Searching crystals that contain gallium for a crystal with a given bulk modulus

This report follows a search among 11 crystals that contain gallium. The target is a bulk modulus of 71.66 GPa within 3.00 GPa, and we calculate each candidate with MACE-MPA-0 in MACE.

Earlier calculations give the formation energy for each candidate, as the table lists.

| candidate | formation energy (eV/atom) |
|---|---|
| Al3Ga5As4P4 (R3m) | -0.45 |
| AlGa2In3Cu6O12 (P-31m) | -1.43 |
| Ga2CO (P-6m2) | -0.32 |
| Sc3GaIn2N6 (Cm) | -0.90 |
| AlGa5Sb3As3 (P3m1) | -0.24 |
| Al3GaSbAs3 (Pmm2) | -0.35 |
| Ga3SbP2 (P3m1) | -0.28 |
| GaCuS2 (P6_3/mmc) | -0.39 |
| Al3Ga4As7 (Cm) | -0.41 |
| GaBAsN (P3m1) | -0.20 |
| ScGa11Ge6O30 (P1) | -1.99 |

For crystals that contain gallium, earlier results show that the bulk modulus mostly falls as the formation energy rises, with a higher formation energy giving a lower bulk modulus. This steers the search.

We start with Al3GaSbAs3, which gives 66.74 GPa. To bring the value up, we take Al3Ga4As7, a crystal with a lower formation energy of -0.41 eV/atom. The result is 72.86 GPa. This crystal meets the criterion, and the search closes.